Target volume per atom for Ti2MoN3 (P-3m1): search over pressure

At which pressure does the volume per atom of Ti2MoN3 (P-3m1) come to 9.1 Å³, within 0.1 Å³? Calculations with SCAN in VASP are used to answer this. Calculations are available only at the following settings: 0, 5, 10 and 20 GPa.

The search starts at 0 GPa, with a result of 9.7 Å³. It is known that pressure lowers the volume per atom. As the value was too high, the search moved to 5 GPa, and the result was 9.5 Å³. The last change moved toward the target but fell short, so the next run is at 20 GPa, further in the same direction. It gives 9.1 Å³. The result agrees with the target of 9.1 Å³ within the tolerance, so no further runs were made.